For Al2O3 (R-3c), we search for the biaxial strain in the (0001) plane that brings the in-plane stress to 5.3 GPa, within 1.0 GPa. Each run uses rigid-ion Morse in LAMMPS. The available runs use -2, -1, +1 and +2 %, and nothing lies in between.

A first run at -2 % returns -12.8 GPa. At this point the value is too low. The next run uses -1 %, because more stretching needs more tensile stress, and it gives -6.2 GPa. A linear estimate gives about +0.7 %. Since +1 % is the nearest available setting, we run it and get 5.7 GPa. With this value inside the tolerance, no further run is needed.